We look for the number of layers at which AlCl3 (C2/m) has an ionisation energy of 9.167 eV, within 0.006 eV. All runs use PBE0@PBE in GPAW. Structures come from an earlier relaxation with r2SCAN+D3(BJ). The available settings are limited to 1, 2, 3 and 4 layers.

The first run, at 2 layers, gives 9.212 eV.

Too high. One point gives no direction, so the second run is at 1 layer, giving 9.279 eV.

The last step moved away from the target. At 3 layers, on the other side, the result is 9.171 eV.

This is close enough to the target, and the search ends after three runs.